Finding a crystal with a given band gap among crystals of four elements

This search goes through 13 crystals of four elements to find one with a band gap of 2.0 eV, within 0.2 eV. Candidates are calculated one by one with LAK, using VASP. Before choosing, we collect what is already known. Earlier calculations provide the formation energy for each candidate:

\begin{tabular}{lrr}
\hline
candidate & structure & formation energy (eV/atom) \\
\hline
VWCO & R3m & -0.7504 \\
AlBAsN & P3m1 & -0.6295 \\
SrCaZr2O6 & P4/mmm & -3.5318 \\
NaCNO & R3m & -1.1324 \\
BaZnPF & P4/nmm & -2.1500 \\
Al3BAs2P2 & Pm & -0.4048 \\
NbVIn2O8 & P2 & -2.4529 \\
AlInB2O6 & R-3 & -2.7044 \\
Sr2WTeO8 & I-4 & -2.5195 \\
Sc2Ga2InN5 & R-3m & -0.8436 \\
In4SbAsP2 & P-42m & -0.3868 \\
KScSn2O6 & Pmm2 & -2.3213 \\
RbLiSO & P3m1 & -1.1461 \\
\hline
\end{tabular}

Among crystals of four elements, a higher formation energy mostly goes with a smaller band gap, as earlier results show. We use this to choose among the candidates.

Starting with VWCO, we obtain 0.0 eV. The result is below the target. The next choice is a crystal with a lower formation energy: BaZnPF, at -2.1500 eV/atom. It gives 1.1 eV. Linear estimate from the last two results: formation energy about -3.2951 eV/atom. The nearest remaining candidate, SrCaZr2O6 at -3.5318 eV/atom, gives 4.0 eV. Linear estimate: a formation energy of about -2.5788 eV/atom. Nearest candidate left: Sr2WTeO8, with -2.5195 eV/atom. Result: 3.9 eV. The value exceeds the target, so a crystal with a higher formation energy comes next. For KScSn2O6, with -2.3213 eV/atom, the result is 2.5 eV. No crystal was found. To see why the search stops, compare two facts. First, the results so far and the search rule require a formation energy between -2.3213 eV/atom and -2.1500 eV/atom. Second, none of the candidates not yet tried lies in that range. The result nearest to the range was 2.5 eV, for KScSn2O6.